A target mean nearest-neighbour distance among crystals of space group Pm

One at a time, 10 crystals of space group Pm are calculated with PBEsol in VASP until one shows a mean nearest-neighbour distance of 2.410 Å, within 0.030 Å.

Each candidate's mean atomic mass is known beforehand and appears in the table below.

| candidate | mean atomic mass (u) |
|---|---|
| ZrSi2GeSn2N8 | 40.68 |
| Co2Pd3Pt2Si | 106.92 |
| NaLaZn3CdP4 | 59.43 |
| Ta3NiSi4 | 89.24 |
| LaScTiBiO6 | 53.67 |
| Mg2Hg2TeSe3 | 101.79 |
| NiCu5Sn2 | 76.73 |
| Hf2TiNiSi4 | 71.98 |
| Al2Ga2InP5 | 46.31 |
| Zr4Al2SbP | 71.45 |

Among crystals of space group Pm, a higher mean atomic mass has mostly gone with a larger mean nearest-neighbour distance in earlier results, and this guides the search.

To begin with, Mg2Hg2TeSe3 is calculated and yields 2.635 Å. Too high a result calls for a lower mean atomic mass, and Ta3NiSi4, with 89.24 u, gives 2.402 Å. Since this is within the tolerance of the target value, this crystal is the one that was looked for, found after two runs.